At what biaxial strain in the (0001) plane does the in-plane stress of CoRh (P3m1) reach 11.10 GPa, to within 1.00 GPa? This question is addressed here by calculations with PBEsol in VASP. The set of settings at which calculations were possible is limited to -2.4, -1.2, +1.2 and +2.4 %.

Calculated at −1.2 %, the value is −7.16 GPa. The value obtained so far is too low. Since more stretching needs more tensile stress, the next run uses +1.2 %, which gives 6.11 GPa. On a linear estimate from the last two points, the target should be reached at roughly +2.1 %. At +2.4 %, the nearest setting available, the calculation gives 11.27 GPa. The calculation at +2.4 %, giving 11.27 GPa, meets the target, and no further runs are required.